Runs with PBEsol in VASP are used to determine the biaxial strain in the (100) plane at which MnFe2Ni3 (Pmmm) has a maximum atomic spin moment of 2.459 μB, within 0.005 μB. Results can only be obtained for -1.5, -0.75, 0, +0.75 and +1.5 %.

The search begins at 0 %, which gives 2.412 μB. The value is below the target. One run alone does not indicate the direction, so a second is made at +1.5 %, giving 2.462 μB.

This lies within the tolerance, so the search ends here. An interpolation between the runs puts the point of exactly 2.459 μB at roughly +1.410 %.